# Screening films that contain tin for a set value of electron affinity

Candidates from a set of 14 films that contain tin are calculated in turn, with PBEsol in GPAW, until one has an electron affinity within 0.10 eV of 4.12 eV. Values of the mean nearest-neighbour distance from earlier calculations are given below for all candidates.

```
candidate,crystal structure,film,mean nearest-neighbour distance (Å)
SnPbTeSe(11-20),R3m,8.7 Å,2.84
SnO2(001),P4_2/mnm,6.4 Å,1.98
Ge3Sn2Te3Se2(010),Cm,4.2 Å,2.71
CuAgSnSe3(010),Cm,4.1 Å,2.40
SnSiO4(110),C222_1,10.2 Å,1.70
Sn3Se2O4(001),–,"8 Å, Se at the surface",2.16
Sn2Pb3S5(010),C2/m,8.8 Å,2.81
SnF2(001),P2_12_12_1,8.2 Å,2.07
CdSnAs2(110),I-42d,4.3 Å,2.56
GeSnO4(010),Cmmm,9.8 Å,1.94
SnPbSe2(11-20),R-3m,8.5 Å,2.78
GeSn2Te2S(11-20),P3m1,4.2 Å,2.68
GeSnN2(010),Ima2,11.5 Å,1.93
TiSnS4(110),–,"8 Å, S at the surface",2.38
```

Among films that contain tin, a larger mean nearest-neighbour distance has mostly gone with a smaller electron affinity in earlier results. The choice of candidates follows this.

Sn3Se2O4(001) is calculated first and gives an electron affinity of 5.31 eV.

The value lies above the target. Next comes CdSnAs2(110), which has a larger mean nearest-neighbour distance, namely 2.56 Å, and gives 4.23 eV.

By a linear estimate from the last two results, the target corresponds to a mean nearest-neighbour distance near 2.60 Å. GeSn2Te2S(11-20), with 2.68 Å, is the closest remaining candidate and gives 3.81 eV.

The search yields no result. By the rule of the search and the values obtained so far, the required mean nearest-neighbour distance is between 2.56 Å and 2.68 Å. The candidates not yet tried all fall outside this range. The closest value, 4.23 eV, belongs to CdSnAs2(110).